### Band gap among crystals that contain arsenic

We have 12 crystals that contain arsenic. We want one whose band gap is 0.635 eV, give or take 0.060 eV. Candidates are calculated one by one with PBEsol in VASP 6.6.1. For each candidate we already have the mean atomic mass:

```
candidate      structure  mean atomic mass (u)
Al5Ga2As7             C2                 57.06
Y4BiAs3            Pm-3m                 98.67
Al2InAsP2          I-4m2                 50.94
Y2Be3As4           P-6m2                 56.06
MgGa2SiAs4          Ama2                 61.44
Al2Ga2SbAs2P        Ama2                 62.00
Ga2In4Sb3As2P         C2                 95.40
RbAsF6               R-3                 34.30
WSbAs3              R-3c                106.07
Ba2BiAsO6          Fm-3m                 65.46
Al2In2As3P            Cm                 67.42
Al2GaInSbAs3        P2_1                 73.13
```

Earlier work on crystals that contain arsenic helps here. In those crystals, the band gap mostly falls as the mean atomic mass rises. So we pick candidates accordingly.

Y4BiAs3 comes first. Its band gap is 0.000 eV. The value falls short. We choose Ga2In4Sb3As2P next, since its mean atomic mass, 95.40 u, is lower. It gives 0.000 eV. That is too low. So we pick a crystal with a lower mean atomic mass: Al2GaInSbAs3, whose mean atomic mass is 73.13 u. It gives 0.582 eV. This is the crystal we were looking for.